# Setting the minimum direct gap of Li2PtH6 (Fm-3m) by means of biaxial strain in the (001) plane

The task is to find the biaxial strain in the (001) plane at which the minimum direct gap of Li2PtH6 (Fm-3m) reaches 4.280 eV, within 0.007 eV. Calculations with PBEsol in the unnamed plane-wave code answer this. Calculations are available only at 0, +1.2, +2.4 and +3.6 %.

The first run is at 0 %. It gives 4.296 eV.

The first run used an extreme setting. Its value was too high. Only settings on one side remain. The next run uses +1.2 %. It gives 4.262 eV.

Between 0 % and +1.2 % there is no further setting. Their results enclose the target of 4.280 eV. Neither lies within the tolerance. 0 % is closest, with 4.296 eV. The target would be reached at about +0.6 % on a straight line.